Search over biaxial strain in the (001) plane for a target volume per atom of InAlSb2 (P-4m2)

Runs with PBEsol in GPAW were carried out on InAlSb2 (P-4m2) to find the biaxial strain in the (001) plane that gives a volume per atom of 31.28 Å³, within 0.03 Å³. The choice of setting is confined to -2.25, -1.5, -0.75 and 0 %, as runs cannot be performed anywhere else.

A first run was made at -1.5 %, giving 31.07 Å³. It is known that stretching a crystal usually gives it more volume. As the current value is too low, -0.75 % is chosen for the next run, and a value of 31.30 Å³ is obtained. The result lies within the tolerance of the target, and no further runs are made. In total, two runs were required.